Finding a target ionisation energy among films with (001) faces

The task is to find, among 13 films with (001) faces, one with an ionisation energy of 3.18 eV, to within 0.10 eV. Each candidate is calculated separately with TPSS in VASP. All structures were first relaxed with PBEsol. Only then were the listed properties calculated, with a different method.

For each candidate, the band gap is already known from previous calculations:

| candidate | crystal structure | film | band gap (eV) |
|---|---|---|---|
| LuN(001) | rock salt | 11.7 Å | 0.165 |
| Ti2SeO3(001) | – | 9 Å, Se at the surface | 1.739 |
| TiO2(001) | Pnma | 4.5 Å | 2.347 |
| Si(001) | C2/m | 7.9 Å, H-capped | 1.144 |
| BaSnPbO4(001) | – | 13 Å, Pb at the surface | 2.433 |
| PbTe(001) | rock salt | 9.7 Å | 0.890 |
| TaInO4(001) | P2/c | 7.8 Å | 2.874 |
| Sr2TiO4(001) | I4/mmm | 6.3 Å | 2.056 |
| TiGeO4(001) | P2_1/c | 9.8 Å | 2.174 |
| Ti2SO3(001) | – | 9 Å, S at the surface | 2.083 |
| HfTiTeO3(001) | – | 7 Å, Te at the surface | 0.557 |
| HfO2(001) | P2_1/c | 5.2 Å | 4.602 |
| BaSe(001) | rock salt | 6.6 Å | 2.143 |

Earlier data on films with (001) faces show a tendency that helps here. Those with a larger band gap mostly also have a higher ionisation energy, and the next candidate is chosen accordingly.

The first candidate is PbTe(001), with an ionisation energy of 4.46 eV. Because this is too high, we try LuN(001), which has a smaller band gap (0.165 eV), and obtain 3.20 eV. With this result the search is complete, and this is the crystal that was looked for.